### Finding the biaxial strain in the (001) plane that gives ZnGa2Se4 (I-4) a wanted volume per atom

This section searches for the biaxial strain in the (001) plane that brings the volume per atom of ZnGa2Se4 (I-4) to 24.00 Å³, within 0.03 Å³. All runs use PET-OMat-S+D3(BJ) in UPET. Only the settings 0, +1, +2 and +3 % are open to us for calculations.

We start at 0 % and obtain 23.77 Å³. So far the result is too low. We know that stretching a crystal usually gives it more volume. This points to +2 %, which yields 24.24 Å³.

A straight line through the last two runs reaches the target at about +1.0 %. The nearest available setting is +1 %, which gives 24.01 Å³. Since the value is within the tolerance, the search ends.